# Search among crystals that contain gallium for a crystal with a prescribed effective electron mass

We sought which of 16 crystals that contain gallium has an effective electron mass of 0.441 mₑ, within 0.010 mₑ, calculating the effective electron mass one candidate at a time with PBEsol in SIESTA. Structural relaxation preceded these calculations and was done with PBE. For each candidate, the table below gives the band gap obtained in earlier calculations.

```
candidate            band gap (eV)
AlGa4In3O12 (R3)              1.75
GaSbO4 (P3_121)               2.09
YScAl2Ga4N8 (I-4m2)           1.71
YAl3Ga2N6 (P3m1)              2.10
Ga2AsP (P3m1)                 0.71
YGaO3 (R3c)                   3.30
ScGa3O6 (P-3m1)               2.04
AlGa4P5 (I-4)                 1.57
Sc4Ga3BN8 (Pm)                1.99
CaYGaO4 (I4mm)                3.71
Y4Ga3BN8 (Pm)                 0.49
Al2GaInP4 (Cm)                1.21
Al2Ga3P5 (I-4m2)              1.45
Al2Ga3SbAs4 (Imm2)            0.40
Sc4GaN5 (R-3m)                0.31
YAlGaN3 (Imm2)                1.32
```

Earlier results for crystals that contain gallium show that those with a larger band gap mostly have a larger effective electron mass. This guides the choice among the candidates.

1. We began with YAl3Ga2N6, whose effective electron mass comes out as 0.231 mₑ.
2. Since the result falls short of the target, we moved to a larger band gap and calculated CaYGaO4 (3.71 eV), obtaining 0.621 mₑ.
3. A linear estimate from the last two results places the target near a band gap of 2.97 eV. The closest remaining candidate is YGaO3, with 3.30 eV. It gives 0.434 mₑ.

As this value agrees with 0.441 mₑ within the tolerance, this is the crystal sought, and the search ends here.